## Finding the biaxial strain in the (001) plane at which MgGeN2 (Pna2_1) reaches a target minimum direct gap

This section seeks the biaxial strain in the (001) plane that brings the minimum direct gap of MgGeN2 (Pna2_1) to 2.75 eV, within 0.01 eV. The calculations are done with PBE in ABINIT. Only the settings -2.25, -1.5, -0.75 and 0 % were available for the runs.

With 0 % as the first setting, the result is 2.63 eV. Because the opening run already used the outermost setting and came out too low, the search could move in one direction only. The next run used -1.5 %, with the result 2.79 eV. The results at -1.5 % and 0 % lie on either side of the target. A run at -0.75 %, between them, yields 2.75 eV. This is within the tolerance, so the search ends here.